Selection among crystals of space group P3m1 by longitudinal speed of sound

Calculations with PET-MAD-S 1.6 in UPET are used to find, among 8 crystals of space group P3m1, one with a longitudinal speed of sound of 3.5 km/s within 0.1 km/s. Each calculation treats a single candidate. For all candidates the mean atomic mass is available in advance. It is listed below.

| candidate | mean atomic mass (u) |
|---|---|
| Al2Ga4As3N3 | 50 |
| AgAuPd2Sn | 127 |
| HfTa2SiC4 | 77 |
| VW3CN3 | 82 |
| WMoC | 97 |
| Hg6SeS5 | 120 |
| Zn3Te2Se | 88 |
| HfWC | 125 |

Within crystals of space group P3m1, those with a higher mean atomic mass have in earlier results mostly shown a lower longitudinal speed of sound. The next candidate is chosen with this in mind. For HfTa2SiC4, the first candidate, the calculation gives 5.7 km/s. Since the value is too high, the search moves to a higher mean atomic mass and takes AgAuPd2Sn (127 u), which yields 3.5 km/s. The target is met by AgAuPd2Sn, whose result is 3.5 km/s. In all, two runs were required.